## The pressure at which GeO2 (rutile) reaches a target maximum zone-centre phonon frequency without LO shift

This section records a search for the pressure that brings the maximum zone-centre phonon frequency without LO shift of GeO2 (rutile) to 846 cm⁻¹, with a tolerance of 2 cm⁻¹. All runs use PBEsol in GPAW 26.7.0. Calculations are available only at the following settings: 0, 2, 4 and 8 GPa.

Starting at 0 GPa, the result is 834 cm⁻¹.

The search proceeds to 2 GPa and obtains 845 cm⁻¹. This follows from the first run, made at the edge of the range, having returned too low a value, which left only one side to explore. That is close enough to 846 cm⁻¹, and no further runs are made. In total two runs were needed.